### Which of the crystals that contain sulfur has the wanted band gap

Search over 13 crystals that contain sulfur. Target band gap: 0.834 eV within 0.060 eV. Each candidate is a separate LDA calculation in GPAW. Relaxation of the structures preceded these runs and used r2SCAN. Candidates and their known mean atomic mass:

| candidate | mean atomic mass (u) |
|---|---|
| Li2ScAsS4 (C2/m) | 32.7 |
| Zn8Se3S5 (P3m1) | 57.5 |
| HgPbTeS (Pmm2) | 141.9 |
| Mg3Zn3SeS5 (P3m1) | 42.4 |
| Zr2HfPb3S9 (P3m1) | 84.7 |
| MgPb3S4 (Pm-3m) | 96.8 |
| HfZnCu2S4 (I-42m) | 62.4 |
| ScP2S4I (P4/mmm) | 45.3 |
| Cd5Hg3SeS7 (P3m1) | 91.7 |
| PtS (P4_2/mmc) | 113.6 |
| Nb3Ag2TeS6 (Amm2) | 67.9 |
| Cd2SeS (Pmmn) | 84.0 |
| CdHg2SeS2 (Cmc2_1) | 109.4 |

Guide for this search: among crystals that contain sulfur, those with a higher mean atomic mass mostly have a smaller band gap. This comes from earlier results.

The first candidate is HgPbTeS. Its band gap comes out as 0.000 eV.

That is too low. Next comes a crystal with a lower mean atomic mass: MgPb3S4, at 96.8 u. It gives 0.000 eV.

The value is too low, so the search moves to a lower mean atomic mass. Zn8Se3S5 has 57.5 u, and its result is 1.240 eV.

Linear estimate from the last two results: mean atomic mass of about 70.4 u. Nearest remaining candidate: Nb3Ag2TeS6, 67.9 u. Result: 0.000 eV.

Linear estimate: mean atomic mass about 60.9 u. Closest left: HfZnCu2S4, at 62.4 u. Value: 1.167 eV.

End of search. The mean atomic mass of the wanted crystal should be between 62.4 u and 67.9 u. That estimate rests on the results and on the search rule. No untried candidate falls in this range. The closest result came from HfZnCu2S4: 1.167 eV. Total: five runs.